# Tuning the band gap of SnO2 (rutile) by varying the strain along [110] under uniaxial stress

For SnO2 (rutile), find the strain along [110] under uniaxial stress that gives a band gap of 1.17 eV, within 0.01 eV. Method AM05, program Elk. Relaxation of the structures was done earlier, with HSE06. Runs are possible only at -0.8, 0, +0.8 and +1.6 %.

Run 1, at 0 %, gives 1.12 eV.

Too low. A second run at -0.8 % shows which way to go. It gives 1.17 eV. -0.8 % meets the target: 1.17 eV, against 1.17 eV, after two runs.